Finding the thickness of a hydrogen-capped film with (001) faces that gives Si (diamond) a chosen electron affinity

At which thickness of a hydrogen-capped film with (001) faces does the electron affinity of Si (diamond) come to 3.68 eV, within 0.02 eV? This is answered with calculations using WC in Quantum ESPRESSO 7.5. All structures used here had first been relaxed with PBEsol. The choice is limited to 5.4, 6.8, 8.2 and 9.5 Å, because runs were possible only at these settings.

Starting at 8.2 Å gives a value of 3.76 eV. Too high so far, and with only one run the direction is not known. A second run at 9.5 Å gives 3.88 eV. The direction was wrong. A run on the other side, at 5.4 Å, gives 3.46 eV. The target lies between the results at 5.4 Å and 8.2 Å, so the next run is at 6.8 Å, between them. It gives 3.69 eV. The result lies close enough to 3.68 eV to count as a match, and the search stopped here.